**Searching among crystals of space group I-42m that contain germanium for a crystal with a set minimum direct gap**

The task is to find, among 9 crystals of space group I-42m that contain germanium, one with a minimum direct gap of 1.279 eV to within 0.040 eV. I run HSE06 in VASP for one candidate after another. The crystal structures used here had been relaxed beforehand with r2SCAN. Below, each candidate is listed with its mean atomic mass, which I already have.

| candidate | mean atomic mass (u) |
|---|---|
| MgAu2GeSe4 | 101 |
| CdCu2GeSe4 | 79 |
| ZnCu2GeSe4 | 73 |
| MgCu2GeSe4 | 67 |
| In2CdGeP4 | 67 |
| Si7Ge | 34 |
| MgAg2GeSe4 | 79 |
| Cu2HgGeTe4 | 114 |
| Cu2HgGeS4 | 66 |

For crystals of space group I-42m that contain germanium, earlier results link a higher mean atomic mass to a lower value of minimum direct gap in most cases. I pick candidates with this in mind.

I start with Cu2HgGeS4, which gives 1.124 eV.

Since this falls short, the next candidate should have a lower mean atomic mass. I choose Si7Ge, at 34 u, and get 1.260 eV.

This is the crystal I was looking for, so the search ends here.